**Finding the biaxial strain in the (110) plane that gives Ge3Pb (P-4m2) the wanted density**

This entry tracks the search for the biaxial strain in the (110) plane that brings the density of Ge3Pb (P-4m2) to 6.46 g/cm³, within 0.01 g/cm³, using r2SCAN calculations in GPAW. Keep in mind that results exist only at -1, -0.5, 0, +0.5 and +1 %.

The first run, at 0 %, gives 6.53 g/cm³. The value so far is too high. Since stretching a crystal usually lowers its density, the next setting to try is +1 %, which gives 6.46 g/cm³. That is within the tolerance, so the search stops here.